**Screening crystals that contain selenium by minimum direct gap**

The question was which of 13 crystals that contain selenium has a minimum direct gap of 2.10 eV, within 0.08 eV. The minimum direct gap had to be calculated with LDA in CP2K for one candidate at a time.

As a starting point, here are the formation energies of the candidates from earlier calculations.

```
candidate,structure,formation energy (eV/atom)
Mg5ZnSe6,R3,-1.0818
Mg4TeSe3,P3m1,-1.0701
FeSe2,Pnnm,-0.4416
SnPbSeC,R3m,0.6177
Sn4Se3S5,P3m1,-0.4188
Mg2Al2Se5,P-3m1,-1.0002
Hg2Pb2Te3Se,Pm,-0.2211
Mg3Se2S,P-3m1,-1.3109
GaInSe2,P-6m2,-0.5129
Mg5Se4S,R3m,-1.2195
Tl3BiSe3,R3m,-0.2678
Mg4Te3Se,P-4m2,-0.8961
Bi2Sb2Te2Se3S,Pm,-0.2071
```

Among crystals that contain selenium, a higher formation energy has mostly gone together with a smaller minimum direct gap in earlier results, and this guided the search.

1. The search began with GaInSe2, which gave 0.40 eV.
2. To bring the value up, the next crystal needed a lower formation energy. I took Mg3Se2S, with -1.3109 eV/atom, and the result was 2.44 eV.
3. A straight line through the last two results puts the target at a formation energy of about -1.1779 eV/atom. Of the candidates left, Mg5Se4S comes nearest, at -1.2195 eV/atom, and it gave 2.32 eV.
4. Since this exceeds the target, I turned to a crystal with a higher formation energy, namely Mg4TeSe3 (-1.0701 eV/atom), and obtained 1.39 eV.
5. The last two results, taken on a straight line, point to a formation energy of about -1.1842 eV/atom. With -1.0818 eV/atom, Mg5ZnSe6 comes nearest of the remaining candidates, and its result was 2.11 eV.

This is the crystal I was looking for, so the search ends here.